Problem: determine the biaxial strain in the (0001) plane that gives ZnSiN2 (R3m) a band gap of 0.656 eV ± 0.009 eV. Method: PBE, as run in VASP 6.6.1. Runs can be carried out at -3, -2, -1 and 0 %, and at no other setting.

Starting at 0 %, the calculation gives 0.583 eV. An extreme setting was used first, and the value it produced is below the target. Because no setting lies further out, the search proceeds inward to -2 %, which gives 0.721 eV.

The last two results, joined by a straight line, meet the target at about -1.1 %. At -1 %, the available setting closest to this, the result is 0.659 eV. The target is reached within the tolerance after three runs, and the search ends here.